Setting the volume per atom of Cd7HgS8 (Cm) by varying the biaxial strain in the (010) plane

We search for the biaxial strain in the (010) plane at which the volume per atom of Cd7HgS8 (Cm) equals 25.26 Å³ within 0.04 Å³, using PBEsol in VASP 6.6.1. Runs can only be done at -2, -1, 0, +1 and +2 %. Nothing in between is available.

The search begins at −1 %, with a result of 24.69 Å³.

We know that stretching a crystal usually gives it more volume. With the value so far too low, the next setting to try is +1 %. It gives 25.12 Å³.

A straight line through the last two runs reaches the target at about +1.7 %. The nearest available setting is +2 %, which gives 25.34 Å³.

No available setting meets the tolerance. The neighbours +1 % and +2 % bracket 25.26 Å³, and of these +2 % comes closest at 25.34 Å³. Linear interpolation puts the target near +1.6 %.